**Lattice parameter c of Ni3PtSi4 (R3) as a function of pressure, and where it meets the target**

At what pressure does the lattice parameter c of Ni3PtSi4 (R3) come to 7.751 Å, within 0.007 Å? The runs below, done with PET-OMAD-S in UPET, answer this. I should say that runs are possible at 0, 3, 6 and 12 GPa and at nothing in between.

The first setting tried was 3 GPa, and it gave 7.795 Å. The value so far is too high. Since pressure usually shortens the lattice parameters, the next setting belongs on the side that corrects this, so I tried 12 GPa, which gives 7.688 Å. The linear estimate from the two latest runs is about 6.7 GPa. At 6 GPa, the nearest setting available, the result was 7.751 Å. This result is close enough to 7.751 Å, so no further runs are needed. The search took three runs in total.